Screening crystals that contain zirconium by band gap

The goal here is to find, among 13 crystals that contain zirconium, a crystal with a band gap of 2.9 eV, within 0.1 eV. Each candidate is calculated separately with r2SCAN in GPAW. Note the two steps: the structures were relaxed with PBEsol, and the properties were calculated afterwards with a different method. Before the search begins, the mean atomic mass is known for every candidate. The table lists these values.

| candidate | mean atomic mass (u) |
|---|---|
| ZrNbWC3 (P3m1) | 67 |
| PbZrO3 (cubic perovskite) | 69 |
| ZrCu2Bi2 (P-3m1) | 127 |
| ScZrCu2 (Pm) | 66 |
| ZrHfCo4Si4 (C2/m) | 62 |
| ZrSiC2 (P6_3mc) | 36 |
| Ba2ZrO4 (I4/mmm) | 61 |
| ZrSe2 (P4_2/nmc) | 83 |
| ZrTiO4 (P-4m2) | 34 |
| ZrO2 (P3_121) | 41 |
| ZrTaGe2 (Pmm2) | 104 |
| ZrVWC3 (P3m1) | 60 |
| ZrTiCd2O6 (R3) | 46 |

Among crystals that contain zirconium, earlier results suggest that the band gap is mostly smaller when the mean atomic mass is higher. The search makes use of this trend.

1. First, we calculate ZrSiC2. The result is 1.1 eV.
2. Since the result is below the target, we look for a lower mean atomic mass. ZrTiO4, at 34 u, gives 2.8 eV.

This result meets the tolerance, so this crystal is the one we wanted.